Search over 11 crystals that contain cobalt. Target formation energy: −0.18 eV/atom within 0.03 eV/atom. Each candidate is a separate PBEsol calculation in GPAW 26.7.0.

For each candidate, the volume per atom is already known from earlier calculations. The values are:

```
candidate,volume per atom (Å³)
Al4CoNi2Rh (Pmmm),12.09
TiCo (WC type),13.00
FeCoPdIr (Pmmm),12.73
CoPt3Si2Ge2 (Pm),14.63
CoPt2Si6 (Immm),14.75
AlCoCuRu (F-43m),12.17
MnCo2Pd (P2_1/m),11.52
SrCo2P2 (I4/mmm),15.99
Co6NiPt (P4/mmm),11.14
Co4NiSi10 (Immm),12.64
CoGe (Pnma),12.74
```

Among crystals that contain cobalt, a larger volume per atom mostly goes with a lower formation energy. This is known from earlier results. The search uses it to pick candidates.

First: SrCo2P2. Result: −0.89 eV/atom. Too low. So the next pick has a smaller volume per atom. TiCo, with 13.00 Å³, gives −0.03 eV/atom. That is too high. Next comes a crystal with a larger volume per atom: CoPt3Si2Ge2, at 14.63 Å³. It gives −0.59 eV/atom. End of search. The volume per atom of the wanted crystal should be between 13.00 Å³ and 14.63 Å³. That estimate rests on the results and on the search rule. No untried candidate falls in this range. The closest result came from TiCo: −0.03 eV/atom. Total: three runs.